Search among films that contain platinum for a given density of states near the Fermi level

This search covers 11 films that contain platinum, and the aim is a density of states near the Fermi level of 1.03 states/eV per atom within 0.03 states/eV per atom. Candidates are calculated one by one with PBEsol in VASP.

Earlier calculations give the mean nearest-neighbour distance of each candidate, as listed below.

| candidate | crystal structure | film | mean nearest-neighbour distance (Å) |
|---|---|---|---|
| PtSn(10-10) | NiAs type | 10.7 Å | 2.701 |
| Al3NiPtRh(110) | P4mm | 6.2 Å | 2.506 |
| TiAuPt2(110) | – | 8 Å, Ti at the surface | 2.700 |
| PdPtSi(100) | I-4m2 | 12.1 Å | 2.413 |
| PdPt(111) | – | 9 Å, Pt at the surface | 2.729 |
| Cu5Pt(10-10) | P-3m1 | 9.1 Å | 2.477 |
| InPt3(111) | Cu3Au type | 6.9 Å | 2.775 |
| ZnCdPt2(110) | P4/mmm | 8.2 Å | 2.644 |
| FeCoPt2(110) | Pmmm | 6.5 Å | 2.580 |
| Al2Pt(111) | antifluorite | 17.0 Å | 2.526 |
| Pt4Ru(001) | Immm | 6.9 Å | 2.640 |

In earlier results for films that contain platinum, the density of states near the Fermi level is mostly higher where the mean nearest-neighbour distance is larger. This is used to choose the next candidate. A first calculation, for Cu5Pt(10-10), yields a density of states near the Fermi level of 0.39 states/eV per atom. The value lies below the target, so the search turns to a larger mean nearest-neighbour distance and takes Pt4Ru(001), at 2.640 Å. This gives 1.10 states/eV per atom. Since the result is above the target, the next candidate has a smaller mean nearest-neighbour distance. The choice is FeCoPt2(110) (2.580 Å), which gives 1.02 states/eV per atom. Here the search stops, since this crystal meets the target within the tolerance.